The ionisation energy of GeC (single layer) as a function of share of Ge replaced by Sn

We look for the share of Ge replaced by Sn at which the ionisation energy of GeC (single layer) reaches 4.926 eV, within 0.020 eV, using PBEsol in GPAW. Any run has to use one of 0, 25, 50, 75 and 100 %.

We start at 25 % and obtain 4.835 eV. Since the result falls short and a single run cannot show the direction, we probe 0 %. The result is 4.927 eV. Since this falls within the tolerance, no further run is needed. For exactly 4.926 eV, interpolation between runs suggests about 0.3 %.